The aim is to find the biaxial strain in the (010) plane that brings the band gap of AlGa4InN6 (Cm) to 1.21 eV with a tolerance of 0.03 eV. Calculations are carried out at the PBEsol level in VASP. Runs are available exclusively at -2, -1, 0, +1 and +2 %, and no intermediate settings were examined.

The search begins at 0 %, where the value is 1.54 eV. The value is too high. Since one run alone does not show which way to proceed, a further run is made at -1 %, which yields 1.69 eV.

From a linear estimate through the last two points, the target should lie at roughly +2.2 %. At +2 %, the closest available setting, we obtain 1.22 eV. This value meets the target within the tolerance, and no further calculations are required.